Searching among crystals of space group P3m1 for a crystal with a chosen mean nearest-neighbour distance

Calculations at the LDA level in VASP 6.6.1 are used here to find, one by one, which of 13 crystals of space group P3m1 has a mean nearest-neighbour distance of 2.3380 Å, within 0.0200 Å. The table gives the known mean atomic mass of every candidate.

| candidate | mean atomic mass (u) |
|---|---|
| YGa5N6 | 43.46 |
| ReMoSeS3 | 76.22 |
| CdHgTeSe | 129.89 |
| SrGaGeH | 57.75 |
| AlWN2 | 59.71 |
| Ta3AlCo8 | 86.77 |
| Co7Si2Ge2 | 55.81 |
| HfMoTeS3 | 83.04 |
| Zn2SeS | 60.45 |
| Ta2GeC | 111.64 |
| ZrSi3Ge2C2 | 43.10 |
| Re2TeSe3 | 122.82 |
| CoNiRuSi6 | 43.02 |

Guiding the choice is a rule from earlier results for crystals of space group P3m1: a higher mean atomic mass mostly comes with a larger mean nearest-neighbour distance.

For the first candidate, YGa5N6, the mean nearest-neighbour distance comes out at 1.9540 Å. Since the result is too low, Ta3AlCo8 is chosen next for its higher mean atomic mass of 86.77 u, and it gives 2.4180 Å. Next, ReMoSeS3 is chosen, since its mean atomic mass of 76.22 u lies nearest to the 79.30 u given by a straight line through the last two results. It gives 2.4019 Å. Since the result is above the target, AlWN2 is chosen next for its lower mean atomic mass of 59.71 u. Its result is 1.8837 Å. The value lies below the target. A candidate with a higher mean atomic mass is needed. Zn2SeS, at 60.45 u, gives 2.3359 Å. Here the result is within the tolerance around the target 2.3380 Å, so this is the crystal sought.